### Screening crystals of space group P-3m1 by maximum zone-centre phonon frequency without LO shift

In this exercise, the maximum zone-centre phonon frequency without LO shift of 9 crystals of space group P-3m1 is calculated one at a time with rVV10 in the unnamed code until one comes within 10.00 cm⁻¹ of 446.21 cm⁻¹. The table below lists the volume per atom of every candidate, taken from earlier calculations.

```
candidate	volume per atom (Å³)
In2Ge2Te5	30.80
PtSnSe4	24.24
Ga2Pb2Te5	31.50
ReSnSe2S2	22.48
Ga2Ge2O5	12.20
Ge3Se2S4	21.50
YCl	27.78
Al2Ge2O5	11.45
In2Ge2O5	13.96
```

For crystals of space group P-3m1, the volume per atom and the maximum zone-centre phonon frequency without LO shift mostly move in opposite directions in earlier results, with a larger volume per atom going with a lower maximum zone-centre phonon frequency without LO shift. The choice below follows this.

First, Ga2Ge2O5 is calculated, giving 471.65 cm⁻¹. That is too high, so the next candidate should have a larger volume per atom: In2Ge2O5, with 13.96 Å³. It gives 463.03 cm⁻¹. Too high. A larger volume per atom is needed, so Ge3Se2S4 (21.50 Å³) is next, giving 359.25 cm⁻¹. After three runs, the search stops without a match. The results so far and the rule behind the search say that the wanted crystal should have a volume per atom between 13.96 Å³ and 21.50 Å³. None of the untried candidates falls in that range. The closest result was that of In2Ge2O5, with 463.03 cm⁻¹.